Choosing the share of Li replaced by Na at which LiNbO3 (C2/c) attains a required electronic permittivity

At which share of Li replaced by Na does the electronic permittivity of LiNbO3 (C2/c) reach 4.306, to within 0.020? Calculations with PBEsol in the unnamed code are used to find out. Runs are possible at 0, 25, 50, 75 and 100 % and at no other settings.

The first run, at 75 %, gives 3.913.

The result falls short of the target, but it does not tell us which way to go. A second run at 25 % gives 4.155.

The last step helped but did not reach the target. The next run, further along at 0 %, gives 4.296.

The result falls within the tolerance, so no further runs are needed. In all, three runs were made.